**Matching a wanted transverse speed of sound within a set of crystals that contain aluminium**

The aim is to find, among 13 crystals that contain aluminium, a crystal whose transverse speed of sound is 3.3 km/s to within 0.1 km/s. Candidates are calculated one after another using MACE-MPA-0 in MACE 0.3.16. The candidates and their mean atomic mass, which is already known, are given below.

```json
[
  {"candidate": "AlCuAg2", "structure": "P4/mmm", "mean atomic mass (u)": 76.6},
  {"candidate": "NaLiAl2S4", "structure": "C222_1", "mean atomic mass (u)": 26.5},
  {"candidate": "Al5Ni2Pt2Ir", "structure": "Cm", "mean atomic mass (u)": 83.5},
  {"candidate": "Sr2TaAlO6", "structure": "P4/mmm", "mean atomic mass (u)": 47.9},
  {"candidate": "AlGa3InAs5", "structure": "C2", "mean atomic mass (u)": 72.6},
  {"candidate": "AlGaInP3", "structure": "Cm", "mean atomic mass (u)": 50.7},
  {"candidate": "AlPd8", "structure": "I4/mmm", "mean atomic mass (u)": 97.6},
  {"candidate": "TiAl2Mo", "structure": "Pmmm", "mean atomic mass (u)": 49.4},
  {"candidate": "La2Al4Ag3Au3", "structure": "Amm2", "mean atomic mass (u)": 108.4},
  {"candidate": "AlGaInSb3", "structure": "Cm", "mean atomic mass (u)": 96.1},
  {"candidate": "AlGaInAs3", "structure": "Cm", "mean atomic mass (u)": 72.7},
  {"candidate": "ScAl4Ga3N8", "structure": "Cm", "mean atomic mass (u)": 29.6},
  {"candidate": "Al3AsP2", "structure": "Cm", "mean atomic mass (u)": 36.3}
]
```

In earlier results for crystals that contain aluminium, the mean atomic mass and the transverse speed of sound mostly move in opposite directions, so that a higher mean atomic mass tends to accompany a lower transverse speed of sound. This informs the choice of candidate. The search starts with ScAl4Ga3N8, and the result is 4.7 km/s. The result is too high, so a crystal with a higher mean atomic mass is taken next: AlGaInAs3, with a mean atomic mass of 72.7 u. It gives 2.4 km/s. A linear estimate places the target at a mean atomic mass of about 55.8 u. The closest remaining choice, AlGaInP3 with 50.7 u, returns 3.3 km/s. This is the crystal that was sought, and the search ends here.